For WSnO5 (I4mm), the pressure is to be found at which the lattice parameter a comes to 5.3989 Å, with a tolerance of 0.0020 Å. The runs are done with BLYP in SIESTA 5.4.2. Runs may be carried out at 0, 3, 6 and 9 GPa, and at no other settings.

The first run is made at 9 GPa, and 5.3823 Å is obtained. Because pressure usually shortens the lattice parameters, a value that is too low indicates on which side the next setting should lie. The setting 3 GPa was taken and yielded 5.3982 Å. With this, the target of 5.3989 Å is met within the tolerance, and the search is ended.